Using r2SCAN in GPAW, we looked for the biaxial strain in the (110) plane at which the strain normal to the plane of Ta5Si3 (I4/mcm) equals -0.4 % to within 0.1 %. Only the settings -1, -0.5, +0.5 and +1 % are available for runs, so the search is limited to these.

The first run, at -1 %, gives 0.7 %. Our current value is too high. Physics points the way here: a crystal that is stretched in a plane usually gets thinner across it. Following that, we moved to -0.5 % and obtained 0.3 %. The linear estimate from the last two runs is about +0.38 %. The closest setting we can use is +0.5 %, which yields -0.3 %. With that, the result sits within the tolerance of the target, and the search closes after three runs.